We want the density of Mo3O (P-31c) to be 9.690 g/cm³, give or take 0.008 g/cm³. The setting we change is the pressure. Each run is a PBEsol calculation in VASP. Pick from 0, 1.5, 3 and 4.5 GPa. Those are the only settings we can run.

Our first setting is 0 GPa. It gives 9.642 g/cm³. The last value was too low. Since pressure raises the density, the right move is toward 3 GPa. The result there is 9.748 g/cm³.

A straight line through the last two runs reaches the target at about 1.4 GPa. The nearest available setting is 1.5 GPa. It gives 9.695 g/cm³. That falls within the tolerance. We are done after three runs.